Here the question is which of 11 crystals that contain aluminium has a Debye temperature of 283.00 K, within 7.00 K. To answer it, I calculate the Debye temperature with PET-MAD-S 1.6+D3(BJ) in UPET, one crystal at a time.

The following table lists the volume per atom for every candidate, as known from earlier calculations.

| candidate | volume per atom (Å³) |
|---|---|
| AlGaIn2As4 (Pmm2) | 25.138 |
| AlGaInN3 (P3m1) | 12.271 |
| Al3In3As2P4 (Cm) | 23.468 |
| Al2Ga3InSb6 (Cm) | 29.593 |
| Al4As3P (Pmm2) | 21.980 |
| AlGa2P3 (P3m1) | 20.074 |
| AlGa2As3 (P3m1) | 22.488 |
| Al3GaSbAs3 (R3m) | 24.099 |
| Al3As2P (P3m1) | 21.780 |
| AlGa2As3 (Cmc2_1) | 22.520 |
| Y4AlGa3N8 (Pm) | 14.697 |

Earlier results for crystals that contain aluminium show that those with a larger volume per atom mostly have a lower Debye temperature. I use this to guide my choice.

My first calculation is for AlGa2P3, and it gives 450.54 K.

Too high, so the next candidate should have a larger volume per atom. I pick Al2Ga3InSb6, with 29.593 Å³, which gives 239.66 K.

That is too low, so I turn to a crystal with a smaller volume per atom: AlGaIn2As4, whose volume per atom is 25.138 Å³. It gives 280.82 K.

With this crystal I have found the one with 283.00 K, after three runs in all.